The question is at which share of C replaced by Ge the mean nearest-neighbour distance of C (diamond) reaches 2.09 Å, within 0.05 Å. Calculations with PBE in the unnamed plane-wave code answer it. Calculations are available only at 0, 12.5, 62.5, 87.5 and 100 %, so the answer must be chosen from these settings.

Starting at 100 % gives 2.49 Å.

The opening run, at the outermost setting, returned a value that is too high. The remaining candidates all lie on one side of it, so 87.5 % follows, with a result of 2.26 Å.

A further step in the same direction, to 62.5 %, gives 2.10 Å, the last one having fallen short of the target.

This meets the target of 2.09 Å within the tolerance, and no further runs are needed.